Looking through crystals of space group Pmn2_1 for a wanted formation energy

Using PBE in VASP, calculate the formation energy of 11 crystals of space group Pmn2_1 one by one until one comes to −0.589 eV/atom within 0.040 eV/atom.

From previous calculations, the mean nearest-neighbour distance of each candidate is as follows.

| candidate | mean nearest-neighbour distance (Å) |
|---|---|
| CdPbTe2 | 2.9503 |
| Cu3AsS4 | 2.2871 |
| AlCoCuAs | 2.3618 |
| TaVS5 | 2.1975 |
| Li3VO4 | 1.8208 |
| CaPbH4 | 2.3054 |
| NiRuSiSn | 2.4152 |
| Al3AsP2 | 2.3973 |
| Zr2SiPb | 2.7621 |
| Ni3O2F4 | 1.9266 |
| MnCu2GeS4 | 2.2969 |

For crystals of space group Pmn2_1, a larger mean nearest-neighbour distance has mostly gone with a higher formation energy in earlier results. This guides the choice here.

Started with NiRuSiSn. Its formation energy comes out at −0.338 eV/atom.

Going to a smaller mean nearest-neighbour distance because the value is too high: MnCu2GeS4, mean nearest-neighbour distance 2.2969 Å, result −0.406 eV/atom.

Linear estimate from the last two results: target near a mean nearest-neighbour distance of 1.9785 Å. Closest remaining candidate is Ni3O2F4 (1.9266 Å). Result: −1.296 eV/atom.

From a linear estimate the target should lie at a mean nearest-neighbour distance of about 2.2208 Å. The nearest candidate still untried is TaVS5, at 2.1975 Å, which gives −0.609 eV/atom.

Match found: this is the crystal that was looked for. Search closed.